**Picking a crystal by its electron affinity from films with (110) faces**

We search 9 films with (110) faces for one with an electron affinity of 3.66 eV, allowing 0.05 eV either way. Each candidate is calculated on its own, with HSE06@PBE in GPAW 26.7.0. Keep in mind that the structures were first relaxed with PBEsol, and only then were the values calculated with another method. Each candidate's band gap is known from earlier calculations, as shown in this table:

| candidate | crystal structure | film | band gap (eV) |
|---|---|---|---|
| AgCl(110) | rock salt | 9.6 Å | 2.394 |
| GaPO4(110) | C222_1 | 9.9 Å | 5.811 |
| ZnSe(110) | zinc blende | 15.9 Å | 2.645 |
| MgO(110) | rock salt | 4.5 Å | 2.894 |
| Si3GeC2(110) | C222_1 | 9.1 Å | 0.954 |
| GaN(110) | zinc blende | 14.6 Å | 2.820 |
| BAs(110) | zinc blende | 21.9 Å | 1.009 |
| In5As2P3(110) | – | 10 Å, As at the surface | 1.529 |
| CsSrCl3(110) | Cmcm | 8.3 Å | 6.106 |

Here is a helpful pattern from earlier results: among films with (110) faces, the electron affinity mostly falls as the band gap rises. So we let the band gap guide our choice. The first candidate is BAs(110), which gives 4.37 eV. That is too high, so next we try a crystal with a larger band gap: ZnSe(110), whose band gap is 2.645 eV. It gives 3.69 eV. We have found our crystal, so the search is finished.